Question: at which thickness of a film with (11-20) faces does the band gap of HgCdTe2 (P3m1) reach 2.2 eV, within 0.1 eV? Answered by calculations with r2SCAN in VASP. Only the settings 4.6, 6.9, 9.2 and 11.5 Å are available for calculation.

The first run is at 9.2 Å and gives 1.5 eV. Since the value is too low and one run cannot show the direction, the next run is at 4.6 Å. It gives 2.2 eV. This is close enough to the target, and the search ends here after two runs.